Among 16 crystals that contain tellurium, one with a mean nearest-neighbour distance of 2.990 Å (tolerance 0.030 Å) is wanted. Candidates are calculated singly with MS2 in GPAW 26.7.0.

The table below lists the known mean atomic mass for every candidate.

| candidate | structure | mean atomic mass (u) |
|---|---|---|
| K2Te | antifluorite | 68.60 |
| Sn2Pb2TeSe2S | P4/mmm | 121.18 |
| HgTe | zinc blende | 164.09 |
| PbTe | rock salt | 167.40 |
| VCu3Te4 | P-43m | 94.00 |
| SnPbTeSe | P4/mmm | 133.12 |
| Cd3Te2Se | P-3m1 | 111.90 |
| Li2GeTe3 | Imm2 | 78.22 |
| ZnCdHgTe3 | P3m1 | 126.86 |
| Ga2CdTe4 | I-4 | 108.89 |
| Mg4TeSeS2 | Cm | 45.99 |
| CdTe | wurtzite | 120.00 |
| ZnTe | rock salt | 96.49 |
| Cd2TeSe | P3m1 | 107.85 |
| Cu2TeSe | P-6m2 | 83.42 |
| LiInTe2 | P-4m2 | 94.24 |

Among crystals that contain tellurium, a higher mean atomic mass has mostly gone with a larger mean nearest-neighbour distance in earlier results. The search uses this to pick candidates.

1. First, Li2GeTe3 is calculated, giving a mean nearest-neighbour distance of 2.614 Å.
2. Too low. The next candidate, Sn2Pb2TeSe2S, has a higher mean atomic mass of 121.18 u and gives 2.974 Å.

This crystal matches the target of 2.990 Å, and the search ends after two runs.